The minimum direct gap of crystals that contain germanium: a search for a target value

Here we search among crystals. There are 11 crystals that contain germanium to choose from. We want a minimum direct gap of 2.9 eV (within 0.1 eV). Each calculation uses CP2K with PBE and covers one candidate. Keep in mind where the structures come from. They were relaxed earlier with PBEsol.

Each candidate's mean atomic mass is known in advance. The table gives it:

| candidate | structure | mean atomic mass (u) |
|---|---|---|
| GeSnCO | R3m | 55 |
| ScTaGe2O6 | Fm-3m | 47 |
| SiGe5P8 | Cc | 46 |
| GeSnN2 | Ima2 | 55 |
| GeO2 | P6_422 | 35 |
| Si2GeN4 | Pm | 26 |
| SrTi2GeO6 | P4mm | 35 |
| Si2Ge3Sn | Imm2 | 65 |
| CsTlGe2Cl6 | P4/mmm | 70 |
| ZrSiGe2O8 | Cmmm | 33 |
| GeO2 | P3_221 | 35 |

For crystals that contain germanium, past results show a trend. When the mean atomic mass is higher, the minimum direct gap is mostly smaller. We let this guide the search. First up: ScTaGe2O6. We get a minimum direct gap of 1.7 eV. With the result below the target, the search moved to GeO2 (P6_422), whose mean atomic mass is lower at 35 u, and obtained 3.0 eV. This crystal meets the target, 2.9 eV, and we stop after two runs.